## Screening crystals of space group P3m1 that contain carbon for a target bulk modulus

Which of 8 crystals of space group P3m1 that contain carbon has a bulk modulus of 209.1 GPa, within 2.0 GPa? We calculate the bulk modulus one candidate at a time with PET-OMat-S+D3(BJ) in UPET. We start from the mean nearest-neighbour distance of the candidates, as found in earlier calculations.

```
candidate	mean nearest-neighbour distance (Å)
HfSiC2	1.980
Si3GeC4	1.890
ZrSiC2	1.983
SiSnC2	1.973
Si3PbC4	1.910
Si7SnC8	1.893
Si3SnC4	1.904
TiSiC2	1.933
```

Earlier results for crystals of space group P3m1 that contain carbon show that those with a larger mean nearest-neighbour distance mostly have a lower bulk modulus, which guides our choice among them.

We start with ZrSiC2, which gives 160.2 GPa. The value is too low, and Si3GeC4, having a smaller mean nearest-neighbour distance of 1.890 Å, is therefore examined. It gives 208.2 GPa. This is the crystal we were after, which completes the search.